Calculations with LDA, run in VASP, are used to find the pressure that gives Ru2SnPbO6 (P4/mmm) a lattice parameter c of 7.650 Å within 0.004 Å. Runs may be made at 0, 2, 4 and 8 GPa. No other settings are possible.

The first run, at 0 GPa, gives 7.728 Å. As pressure usually shortens the lattice parameters, and the present result is too high, the setting 4 GPa lies on the appropriate side. Its run gives 7.687 Å. Drawing a straight line through the last two results places the target at about 7.6 GPa. The run is made at 8 GPa, the nearest setting, and gives 7.650 Å. This is within the tolerance, and the search ends here.